## Determination of the biaxial strain in the (001) plane that sets the density of Ti3NbO8 (C2/m)

Question: at which biaxial strain in the (001) plane does the density of Ti3NbO8 (C2/m) reach 4.54 g/cm³, within 0.01 g/cm³? Calculations with PET-OMat-S in UPET 0.3.1 are used to answer it. Runs are possible only at the following settings: -3, -2, -1 and 0 %.

At -2 %, the first calculation yields 4.61 g/cm³. With the result too high, the search turns to the side indicated by physics: stretching a crystal usually lowers its density. Accordingly, -1 % is run next and returns 4.57 g/cm³.

A straight line through the last two runs reaches the target at about -0.2 %. The nearest available setting is 0 %, which gives 4.53 g/cm³. The value is within the tolerance. The search ends.